There are 10 crystals that contain aluminium to choose from. The aim is a band gap of 0.778 eV, within 0.100 eV. Candidates are calculated one after the other with PBE in Quantum ESPRESSO 7.5. Below, the candidates appear with their known mean atomic mass.

| candidate | mean atomic mass (u) |
|---|---|
| AlGaIn2As4 (P3m1) | 78.3 |
| TaNbAl6 (Cmmm) | 54.5 |
| Al2MoO6 (P4_2/mnm) | 27.3 |
| ScAl5N6 (R3) | 22.0 |
| AlGa6As5N2 (Cm) | 60.6 |
| LuYAl2O6 (P4/mmm) | 41.4 |
| AlGa2InAs2N2 (P3m1) | 57.4 |
| Al7Sb4P3 (Imm2) | 54.9 |
| SrTiAl2O6 (P4/mmm) | 28.5 |
| BaSrAl7Ge (P4mm) | 48.6 |

Among crystals that contain aluminium, a higher mean atomic mass mostly goes with a smaller band gap. We use this to guide the search.

The starting candidate is SrTiAl2O6. The value obtained is 0.406 eV. The value is too low. A lower mean atomic mass is called for, so ScAl5N6 comes next (22.0 u). The result is 3.822 eV. Drawing a straight line through the last two points, we expect the target at a mean atomic mass of roughly 27.8 u. We take Al2MoO6 (27.3 u), the nearest remaining. The result is 0.862 eV. The target is reached with Al2MoO6, at 0.862 eV. In total, three runs were needed.